We look for a crystal among 11 crystals of space group P-43m with an effective electron mass of 0.57 mₑ. A deviation of up to 0.02 mₑ is accepted. Each candidate is calculated separately with GPAW 26.7.0 at the PBE level. Earlier calculations give the minimum direct gap of each candidate. The table below lists them.

| candidate | minimum direct gap (eV) |
|---|---|
| GeC7 | 2.4 |
| Na3SrYSe4 | 2.6 |
| AlIn3P4 | 1.1 |
| KLi4Ag3S4 | 1.0 |
| ZnCd3Se4 | 0.6 |
| ZnCd3S4 | 1.2 |
| Cs4SnS4 | 2.2 |
| NbTl6AsSe8 | 1.1 |
| Na3YZnSe4 | 1.6 |
| Si3SnC4 | 1.8 |
| InB3N4 | 3.4 |

We pick candidates using earlier results for crystals of space group P-43m. In that group, minimum direct gaps and effective electron masses mostly rise together.

First up is NbTl6AsSe8, with an effective electron mass of 0.38 mₑ. The result is below the target. The next candidate should have a larger minimum direct gap. We take Si3SnC4, whose minimum direct gap is 1.8 eV, and get 0.56 mₑ. This crystal matches the target within the tolerance. The search is done.